Question: which share of O replaced by N gives BaCuO2 (Cmcm) a density of states near the Fermi level of 0.455 states/eV per atom, to within 0.010 states/eV per atom? Runs with VASP 6.6.1 at the PBEsol level settle it. Runs are available only at 0, 6.25, 12.5 and 25 %.

Starting at 12.5 %, we obtain 0.304 states/eV per atom. The value is too low. With only one point, the direction is unclear, so we try 25 %, which gives 0.456 states/eV per atom.

The result is within tolerance, which ends the search after two runs. An interpolated setting of about 24.92 % would give exactly 0.455 states/eV per atom.